Searching crystals that contain lithium for a target band gap

Which of 17 crystals that contain lithium has a band gap of 4.23 eV, within 0.20 eV? We calculate the band gap one candidate at a time with r2SCAN in VASP. For the structures, we relied on a prior relaxation with PBEsol.

We already have the mean atomic mass for all candidates, as listed below.

| candidate | mean atomic mass (u) |
|---|---|
| Li5TiAs2N (P4/mmm) | 27.4 |
| Li2CoCuO4 (I-4m2) | 25.0 |
| Li2AlGa2As (P3m1) | 42.5 |
| Li2Ga2SeS3 (Cm) | 41.1 |
| Li2TaNbO6 (I4mm) | 38.4 |
| Li3Ag3SbAs (P3m1) | 67.6 |
| BaLi2MgP2O8 (P-3) | 26.1 |
| LiIn5Te8 (C2) | 114.4 |
| Na3Li5O4 (P-43m) | 14.0 |
| Na3LiO2 (Pn-3m) | 18.0 |
| LiCoSeO (R3m) | 40.2 |
| RbLiAu2 (P4/mmm) | 121.6 |
| LiSbSO (R3m) | 44.2 |
| LiAgSe3C (Cc) | 60.6 |
| LiIn3Co6Sb3 (P-6m2) | 82.3 |
| LiTbBi (half-Heusler) | 125.0 |
| Li3TaTe2Se2 (Cmm2) | 76.9 |

Earlier results for crystals that contain lithium show that those with a higher mean atomic mass mostly have a smaller band gap, which helps choose where to look next.

To start, we calculate LiAgSe3C and get 0.97 eV. That is too low, so a crystal with a lower mean atomic mass is next: Na3Li5O4, whose mean atomic mass is 14.0 u. It gives 4.18 eV. This crystal meets the requirement, which finishes the search after two runs.